Determination of the strain along [111] under uniaxial stress at which GaAs (zinc blende) attains a target phonon-limited electron mobility at 300 K

Calculations with r2SCAN in VASP were used to find the strain along [111] under uniaxial stress that brings the phonon-limited electron mobility at 300 K of GaAs (zinc blende) to 10679.3 cm²/(V s) within 70.0 cm²/(V s). For the mobility, the bands were fitted to HSE06 in VASP, and the electron–phonon couplings come from a GGA in Quantum ESPRESSO. Calculations are available only at 0, +1.2, +2.4 and +3.6 %.

A first run was made at 0 %. It gives 9341.1 cm²/(V s). An end setting was used first and its value is too low. Only one side is left to search, and +2.4 % comes next, with 10297.6 cm²/(V s).

The last two results, connected by a straight line, meet the target at about +3.4 %. At +3.6 %, the closest available setting, the result is 10722.4 cm²/(V s). This is within the tolerance, and the search ends after three runs.